This search looks for the strain along [001] under uniaxial stress that gives ZnIn2O4 (spinel) a density of 6.68 g/cm³, to within 0.01 g/cm³. Each run is a PET-MAD-S 1.6 calculation in UPET. Runs can be made at -2.4, -1.2, 0, +1.2 and +2.4 % only.

The search starts at −2.4 %. This gives 6.76 g/cm³. The last result was too high. In general, stretching a crystal usually lowers its density. This led to −1.2 % as the next setting, with a result of 6.74 g/cm³.

By a linear estimate, the target lies at about +2.4 %. The run is made at +2.4 %, the nearest possible setting. It yields 6.68 g/cm³. This is close enough to the target. The search took three runs in all.